Search over the share of Zn replaced by Cd for a specified lattice parameter c in MgZnTe2 (P3m1)

Target: a lattice parameter c of 7.4446 Å for MgZnTe2 (P3m1), within 0.0090 Å. The setting varied is share of Zn replaced by Cd, and each run is carried out with r2SCAN in the unnamed code. No intermediate settings are available, as runs are limited to 0, 33.3, 66.7 and 100 %.

The search begins with a run at 100 %. The result is 7.5226 Å.
The first run used a setting at the end of the available range, and its result was too high. Only settings on one side therefore remain, and the next to try is 33.3 %, which gives 7.3810 Å.
The last two runs, joined by a straight line, point to about 63 %. Running at the nearest available setting, 66.7 %, gives 7.4425 Å.
This lies within the tolerance, so the search ends.